**Selecting one of the crystals that contain barium by its volume per atom**

This section looks for a volume per atom of 15.456 Å³ among 13 crystals that contain barium, with a tolerance of 1.000 Å³. Calculations use SevenNet-0 in SevenNet and are done one by one. The table below gives the known mean atomic mass for each candidate.

```json
[
  {"candidate": "Ba2ZnS3 (P-6)", "mean atomic mass (u)": 73},
  {"candidate": "BaTiTe3 (P6_3/mmc)", "mean atomic mass (u)": 114},
  {"candidate": "KBaI2Br (P4/mmm)", "mean atomic mass (u)": 102},
  {"candidate": "Ba2CuAg3O4 (C2/m)", "mean atomic mass (u)": 73},
  {"candidate": "Ba2ZnB6O12 (R-3)", "mean atomic mass (u)": 28},
  {"candidate": "Ba2YBiO6 (P4/mmm)", "mean atomic mass (u)": 67},
  {"candidate": "Ba4ZnCdSn2 (R-3m)", "mean atomic mass (u)": 121},
  {"candidate": "Ba2SrTi3O9 (Pmm2)", "mean atomic mass (u)": 43},
  {"candidate": "BaTi2PbO6 (I4mm)", "mean atomic mass (u)": 54},
  {"candidate": "Ba3Ta2O8 (R-3m)", "mean atomic mass (u)": 69},
  {"candidate": "BaZnF4 (R-3m)", "mean atomic mass (u)": 46},
  {"candidate": "BaSn2PbO6 (P4/nbm)", "mean atomic mass (u)": 68},
  {"candidate": "BaGeO3 (P2_12_12_1)", "mean atomic mass (u)": 52}
]
```

In earlier results for crystals that contain barium, mean atomic mass and volume per atom mostly rise together. We pick candidates with this in mind. We start with Ba2ZnS3, which gives 37.678 Å³. The result exceeds the target. We move to Ba2ZnB6O12, with a lower mean atomic mass of 28 u, and get 12.050 Å³. Drawing a straight line through the last two results gives a mean atomic mass near 34 u. Next is Ba2SrTi3O9, with 43 u. It gives 13.185 Å³. To bring the value up, a crystal with a higher mean atomic mass is chosen. This is BaZnF4 (46 u), which gives 15.686 Å³. That is within the tolerance, so this crystal is the one sought. The search took four runs.